Among 10 crystals of space group Imm2 that contain nitrogen we look for a crystal whose lattice parameter a is 3.337 Å to within 0.020 Å. Each candidate is calculated separately with rev-vdW-DF2, using CP2K 2026.2. The search is guided by the mean atomic mass, which is known for all candidates:

| candidate | mean atomic mass (u) |
|---|---|
| B2SbN | 39.3 |
| ZrHfNbN3 | 67.4 |
| AlIn4AsN4 | 61.7 |
| P3N5 | 20.4 |
| ZrHfTiN3 | 59.9 |
| ZrHf4CN4 | 87.3 |
| Ga2InN3 | 49.4 |
| ZrHf4C4N | 86.7 |
| GaIn2N3 | 56.9 |
| B3AsN2 | 22.6 |

The choice is guided by a trend seen in earlier results for crystals of space group Imm2 that contain nitrogen: where the mean atomic mass is higher, the lattice parameter a is mostly larger. For GaIn2N3, chosen first, the result is 3.441 Å. Since the value exceeds the target, we turn to a crystal with a lower mean atomic mass, Ga2InN3 (49.4 u). Its result is 3.324 Å. Since this value is within the tolerance of the target, the crystal is the one sought, found after two runs.